For TaS2 (single layer), the biaxial strain in its plane is varied until the maximum zone-centre phonon frequency without LO shift comes to 376.1 cm⁻¹ within 0.9 cm⁻¹. Runs use GPAW 26.7.0 with PBEsol. Each run must use one of the following settings: 0, +0.75, +1.5 and +3 %.

The search starts at +3 % with a result of 357.9 cm⁻¹. The value from the first run, made at an end of the range, is too low. The settings left all lie on one side. The next run uses +0.75 % and yields 372.1 cm⁻¹. From a straight line through the last two results, the target lies near +0.12 %. At 0 %, the closest available setting, the result is 376.7 cm⁻¹. This meets the target 376.1 cm⁻¹ within the tolerance. The search ends here, after three runs.